Finding the right strain along [0001] under uniaxial stress for a chosen volume per atom in WS2 (R3m)

The question is simple: for which strain along [0001] under uniaxial stress does the volume per atom of WS2 (R3m) come to 17.449 Å³, within a margin of 0.020 Å³? Calculations with LDA in the unnamed plane-wave code supply the answer. Any answer has to come from a short list, since runs are available at -1, 0, +1 and +2 % and nowhere in between.

At 0 %, the starting point, the result is 17.132 Å³. At this point the value is too low. It is well established that stretching a crystal usually gives it more volume, so +1 % is the sensible next step. It gives 17.288 Å³. A straight line through the last two runs reaches the target at about +2.0 %. The nearest available setting is +2 %, which gives 17.447 Å³. That lies within the tolerance, and no further runs are needed.